# Finding the biaxial strain in the (001) plane that gives MgF2 (rutile) the wanted density

We want to find the biaxial strain in the (001) plane that brings the density of MgF2 (rutile) to 3.303 g/cm³, within 0.009 g/cm³. The density is calculated with LDA, using SIESTA. Runs are possible at -2, -1, 0, +1 and +2 % and at no other setting.

Starting at 0 %, the calculation gives 3.236 g/cm³. With the result too low, the choice of the next setting follows from the fact that stretching a crystal usually lowers its density. Running -1 % gives 3.277 g/cm³. The straight line through the last two points crosses the target at about -1.6 %. Running at -2 %, the closest available setting, gives 3.320 g/cm³. No available setting meets the tolerance. The target of 3.303 g/cm³ lies between the results for the neighbouring settings -2 % and -1 %, but neither result is close enough. The nearer one is -2 %, at 3.320 g/cm³. A straight line between the two results reaches 3.303 g/cm³ at about -1.6 %.